This search addresses the pressure at which TaNi2 (I4/mmm) attains a c-axis product of resistivity and mean free path of 14.983 ×10⁻¹⁶ Ω m² (tolerance 0.030 ×10⁻¹⁶ Ω m²), using VASP at the PBE level. Runs could be performed at 0, 3, 6 and 9 GPa only.

An initial run at 0 GPa yields 15.426 ×10⁻¹⁶ Ω m². The value from the first run at an extreme setting was found to be too high, which left settings on one side only. 6 GPa was taken next and gave 14.992 ×10⁻¹⁶ Ω m². With this value, the target of 14.983 ×10⁻¹⁶ Ω m² is reached within the tolerance after two runs, and the search was stopped.